Which of the crystals of the Cu3Au type that contain chlorine has the required density

Among 10 crystals of the Cu3Au type that contain chlorine, which has a density of 7.66 g/cm³, within 0.20 g/cm³? We calculate the density for one candidate after another with PBE in the unnamed plane-wave code. The mean atomic mass is already known for each candidate:

| candidate | mean atomic mass (u) |
|---|---|
| Sn3Cl | 98 |
| In3Cl | 95 |
| CsCl3 | 60 |
| Zr3Cl | 77 |
| Cu3Cl | 57 |
| Sr3Cl | 75 |
| Si3Cl | 30 |
| SnCl3 | 56 |
| Pd3Cl | 89 |
| CoCl3 | 41 |

For crystals of the Cu3Au type that contain chlorine, earlier results indicate that the density is mostly higher where the mean atomic mass is higher. The choice of candidates follows this trend.

We begin with Pd3Cl and obtain 8.93 g/cm³. This result is too high. A crystal with a lower mean atomic mass is tried next. That is Sr3Cl, with a mean atomic mass of 75 u. It gives 2.62 g/cm³. This is too low, so a crystal with a higher mean atomic mass is tried next: Zr3Cl, whose mean atomic mass is 77 u. It gives 5.94 g/cm³. After three runs, the interval for mean atomic mass has narrowed to 77 u to 89 u. This follows from the results and from the rule used to choose each candidate. Since no untried candidate lies in the interval, no further run is made. The closest value found was 8.93 g/cm³, obtained for Pd3Cl.